To find the pressure that gives InP (zinc blende) a lattice parameter a of 5.87 Å within 0.01 Å, I ran GFN1-xTB calculations in tblite 0.8.0. The available settings for runs are 0, 2, 4 and 8 GPa, and no others.

At 0 GPa, the first run gives 5.97 Å. The value so far is too high. Since pressure usually shortens the lattice parameters, the next run was 4 GPa, which gave 5.87 Å. That is close enough to 5.87 Å, so no further runs are needed.